Biaxial strain in the (001) plane as a control on the in-plane stress of Si2CN4 (Aea2)

At which biaxial strain in the (001) plane would the in-plane stress of Si2CN4 (Aea2) come to −4.139 GPa, within 0.700 GPa? We answered this with PBE runs in VASP. Runs were possible only at -2, -1, +1 and +2 %.

At −2 %, the first result was −6.784 GPa.

The value was too low. Since more stretching needs more tensile stress, the next run used +1 %, which gave 4.093 GPa.

A linear estimate from the last two runs put the target near −1.3 %, so we ran at −1 %, the closest setting available. It gave −3.995 GPa.

The value was within the tolerance, which ended the search.